## La2LuY3O9 (Cm): finding the biaxial strain in the (100) plane that gives a chosen density

Which biaxial strain in the (100) plane brings the density of La2LuY3O9 (Cm) to 6.634 g/cm³, within 0.009 g/cm³? Calculations with PBE, carried out in VASP, settle this. Calculations can be run only at the settings -3, -2, -1 and 0 %.

Starting at -1 %, we obtain 6.514 g/cm³.

The value so far is too low. It is known that stretching a crystal usually lowers its density. The next setting is therefore -3 %, on the side this points to. It gives 6.633 g/cm³.

This meets the target of 6.634 g/cm³ within the tolerance. The search stops after two runs.